The maximum zone-centre phonon frequency without LO shift of 11 crystals of space group P3m1 that contain nitrogen is to be calculated with SevenNet-0 in SevenNet, one candidate at a time, until one meets 560.06 cm⁻¹ within 20.00 cm⁻¹. The candidates and their mean nearest-neighbour distances, known from earlier calculations, are listed below.

```
candidate	mean nearest-neighbour distance (Å)
AlB3P2N2	1.7798
AlB3Sb2N2	1.8753
ZrHfNbN3	2.2364
Y3Al2InN6	2.0775
TiVMoN3	2.0745
Sc5BN6	1.9765
TaWCN	2.2135
ScIn3N4	2.1491
GaAlN2	1.9239
AlB3As2N2	1.8272
AlWN2	1.9353
```

For crystals of space group P3m1 that contain nitrogen, earlier results indicate that the maximum zone-centre phonon frequency without LO shift is mostly lower where the mean nearest-neighbour distance is larger, and the search made use of this. The search starts with AlWN2, for which the maximum zone-centre phonon frequency without LO shift is 730.80 cm⁻¹. To bring the result down, we choose a crystal with a larger mean nearest-neighbour distance, TiVMoN3 at 2.0745 Å, which gives 585.87 cm⁻¹. The straight line through the last two points reaches the target at a mean nearest-neighbour distance near 2.0993 Å, and Y3Al2InN6, whose mean nearest-neighbour distance of 2.0775 Å is closest among those left, yields 695.25 cm⁻¹. Against the rule of thumb, the step to Y3Al2InN6 moved the result away from the target. The mean nearest-neighbour distance is therefore not all that matters, and we carry on. Since the result lies above the target, we turn to a crystal with a larger mean nearest-neighbour distance, namely ScIn3N4 (2.1491 Å), which yields 564.74 cm⁻¹. Its value matches the target of 560.06 cm⁻¹ within the tolerance, so this crystal is the one the search was looking for.